To find out which pressure gives Zr4Al3C6 (P6_3/mmc) a density of 5.57 g/cm³, within 0.01 g/cm³, we carry out a series of PBEsol calculations in VASP. Calculations are available only at the following settings: 0, 2.5, 5 and 10 GPa.

A first calculation at 0 GPa yields 5.45 g/cm³. With the result too low, we can rely on a simple physical fact: pressure raises the density. The setting that this suggests next is 2.5 GPa, and it gives 5.51 g/cm³. A straight line through the last two runs reaches the target at about 5.0 GPa. The nearest available setting is 5 GPa, which gives 5.57 g/cm³. That is close enough to the target of 5.57 g/cm³, and the search stops.